Which biaxial strain in the (001) plane gives Ga2PbO4 (Cc) a strain normal to the plane of −0.910 %? We accept results within 0.090 %. The calculations use UPET with PET-OMat-S. We can only run the calculation at -1.5, -0.75, +0.75 and +1.5 %. No other settings are available.

We begin with −1.5 % and obtain 1.015 %. The last run gives a value that is too high. The next setting follows from the fact that a crystal that is stretched in a plane usually gets thinner across it. It is −0.75 %, and it gives 0.489 %. A linear estimate puts the target at about +1.24 %. We choose the nearest setting, +1.5 %. The run gives −0.861 %. It is within the tolerance. So three runs were enough to reach the target.